At which biaxial strain in the (001) plane does the volume per atom of TaAs (I4_1md) come to 17.661 Å³, within 0.020 Å³? We answer this with MACE-MPA-0 calculations in MACE 0.3.16. Runs are available at -1, -0.5, 0, +0.5 and +1 % and at no other setting.

We start at 0 % and obtain 17.454 Å³. It is known that stretching a crystal usually gives it more volume. As the present result is too low, the search continues with +0.5 % and finds 17.553 Å³. A straight line through the two latest points meets the target near +1.05 %. At +1 %, the closest available setting, we obtain 17.655 Å³. This is within the tolerance, so the search ends.